# Which strain along [0001] under uniaxial stress gives LiAgCl2 (R-3m) the volume per atom we want?

I want the volume per atom of LiAgCl2 (R-3m) to come to 19.67 Å³, within 0.01 Å³, and I search for the strain along [0001] under uniaxial stress that achieves this with PBE calculations in GPAW. I can only run the calculations at -3, -2, -1 and 0 %, so the answer must be picked from these settings.

My first run, at 0 %, gives 19.74 Å³. The current result is too high. I use the fact that stretching a crystal usually gives it more volume to choose the side, and run -1 %. The result is 19.70 Å³.

I fit a straight line to the last two runs and read off about -1.7 %. The run at -2 %, the nearest available setting, gives 19.66 Å³. That is close enough to 19.67 Å³, and the search ends.